### Finding the strain along [110] under uniaxial stress at which Ba2ZrSnO6 (P4/mmm) reaches a target mean nearest-neighbour distance

To find the strain along [110] under uniaxial stress at which the mean nearest-neighbour distance of Ba2ZrSnO6 (P4/mmm) is 2.2677 Å, within 0.0010 Å, I ran a series of calculations with MACE-MPA-0 in MACE. I should add that I can only run the calculations at -2, -1, 0, +1 and +2 % and at nothing in between.

The first run, at 0 %, gave 2.2763 Å.

The value so far was too high, and since stretching a crystal usually moves its atoms apart, the next setting had to lie on the side that corrects this. I chose −1 %, which gave 2.2676 Å. Since this lies within the tolerance, the search was complete after two runs.